### Finding the share of Mg replaced by Cd that gives MgZnO2 (P3m1) a chosen density

Which share of Mg replaced by Cd gives MgZnO2 (P3m1) a density of 4.160 g/cm³? A deviation of up to 0.100 g/cm³ is accepted. The density is calculated with PBEsol in SIESTA. Runs are possible only at 0, 33.3, 66.7 and 100 %.

The first setting tried is 33.3 %. It yields 4.981 g/cm³. The result lies above the target. Which way to move is not yet clear, so a second run follows at 0 %. It gives 4.222 g/cm³. Close enough to the target of 4.160 g/cm³. The search ends after two runs.